This search covers 11 crystals of space group Amm2 that contain oxygen. It seeks an effective hole mass of 0.66 mₑ (tolerance 0.05 mₑ) and calculates it with r2SCAN in GPAW for one candidate at a time. Candidates and their band gap, known from earlier calculations:

```
candidate  band gap (eV)
KScTi2O6            2.83
KScZr2O6            3.91
TiGeO3              2.23
KHf2BiO6            4.10
KScHf2O6            3.93
Sr2HfTiO6           2.96
HfTiSn2O6           2.22
KYHf2O6             4.56
Cs2AgAuO2           1.67
CaHf2SnO6           3.68
HfTiPb2O6           3.10
```

Earlier results for crystals of space group Amm2 that contain oxygen show that those with a larger band gap mostly have a larger effective hole mass. This guides the choice here.

The first candidate is KYHf2O6. Its effective hole mass comes out at 1.62 mₑ.

Too high, so next is Sr2HfTiO6, with its smaller band gap (2.96 eV). It comes out at 1.33 mₑ.

Too high. Next comes Cs2AgAuO2, with a smaller band gap of 1.67 eV, giving 0.64 mₑ.

With this result the search is complete: this crystal meets 0.66 mₑ.